Goal: a density of 7.053 g/cm³ for Bi2Sb2Te3Se3 (C2/m), within 0.006 g/cm³, by choosing the strain along [100] under uniaxial stress. Method: PBE+D3(BJ), run in CP2K. Runs are available only at -3, -2, -1 and 0 %.

At -2 %, the first run yields 7.037 g/cm³. At this point the value is too low. A known fact helps here: stretching a crystal usually lowers its density. It points the search toward -3 %. The value for -3 % is 7.066 g/cm³. No available setting meets the target of 7.053 g/cm³. The neighbours -3 % and -2 % bracket it. Both results miss by more than the tolerance. The nearer one is -3 %, at 7.066 g/cm³. Between the two, a straight line crosses the target near -2.6 %.